We want to find the biaxial strain in the (001) plane at which the mean nearest-neighbour distance of Si2GeN4 (Cc) comes to 1.7562 Å, to within 0.0009 Å, using PET-OMat-S calculations in UPET. The available settings are -2.25, -1.5, -0.75 and 0 %, and any answer must come from this list.

The search begins at 0 %, with a result of 1.7620 Å.

Our current value was too high. Physics helps here: stretching a crystal usually moves its atoms apart. That fixes the side of the next setting, −0.75 %, and the run there gave 1.7562 Å. This result is inside the tolerance, so the search is complete.